This search looks for the biaxial strain in the (0001) plane at which the maximum zone-centre phonon frequency without LO shift of GaInTeSe (P-3m1) equals 251.18 cm⁻¹, with a tolerance of 0.60 cm⁻¹. The calculations are done with PBE+D3(BJ) in GPAW. No setting other than -1, 0, +1 and +2 % is available for a run.

At +2 %, the starting point, the result is 243.16 cm⁻¹. A value too low at the extreme setting leaves settings on one side only. Of these, +1 % comes next. Its result is 247.72 cm⁻¹. By a linear estimate from the two most recent runs, the target lies at about +0.2 %. At 0 %, the nearest available setting, the result is 250.90 cm⁻¹. With the target at 251.18 cm⁻¹, the result falls within the tolerance. The search therefore stops.